Which of the crystals that contain aluminium has the wanted band gap

This search goes through 9 crystals that contain aluminium to find a band gap of 3.333 eV, within 0.200 eV. We calculate the band gap with PBE+D3 in GPAW for one crystal at a time. A relaxation with PBE precedes these calculations and supplies the structures. The known mean atomic mass of all candidates appears in the following table.

| candidate | mean atomic mass (u) |
|---|---|
| AlInP6O18 (P1) | 23.7 |
| Al2GaBSb4 (Pm) | 77.7 |
| Al4In4Sb5As3 (P3m1) | 87.5 |
| Ba3Al3SiGe2 (R32) | 74.0 |
| AlInAsP (Pm) | 61.9 |
| Al3Ga2As2P3 (Cm) | 46.3 |
| AlInSbAs (Pm) | 84.6 |
| Ba2AlSb (Amm2) | 105.9 |
| AlP3O9 (Cc) | 20.3 |

To choose among the candidates, the search uses what earlier results show for crystals that contain aluminium, namely that a higher mean atomic mass mostly comes with a smaller band gap.

Starting with Ba3Al3SiGe2, we find a band gap of 0.000 eV.

Since the value is too low, we choose AlInP6O18, with a lower mean atomic mass of 23.7 u. The calculation gives 4.710 eV.

Joining the last two results by a straight line, we expect the target at a mean atomic mass of about 38.4 u. Al3Ga2As2P3, at 46.3 u, lies nearest and gives 1.467 eV.

The results collected so far and the rule behind the search point to a mean atomic mass between 23.7 u and 46.3 u. The untried candidates do not reach into this window, so the search closes without a find. Of the crystals computed, AlInP6O18 comes closest, with 4.710 eV.